Search of crystals of space group Cc for a target band gap

Candidates: 14 crystals of space group Cc. The band gap of each is calculated in turn with PBEsol in SIESTA 5.4.2 until one reaches 2.5 eV within 0.1 eV. For each candidate, mean nearest-neighbour distance is already available from earlier calculations:

```
candidate	mean nearest-neighbour distance (Å)
MgCd3Te4	2.793
PdAsP	2.332
Hf2N2O	2.044
InCuTeS	2.412
Cu2GeSe3	2.401
TiAlWSn3	2.769
TiAl2WSn2	2.710
Al2Ga2CO4	1.836
TiSiN2O	1.718
AlGaTeS2	2.356
WSnO5	1.887
Ti2N2O	1.880
RuWN2	2.035
WMoN2	2.151
```

Within crystals of space group Cc, earlier results link a larger mean nearest-neighbour distance to a smaller band gap in most cases. The selection relies on this.

1. Starting with WSnO5, the calculated band gap is 1.5 eV.
2. The result is below the target, so the next candidate has a smaller mean nearest-neighbour distance: TiSiN2O, at 1.718 Å. It gives 2.5 eV.

This crystal satisfies the requirement, so no further candidates are checked. Total: two runs.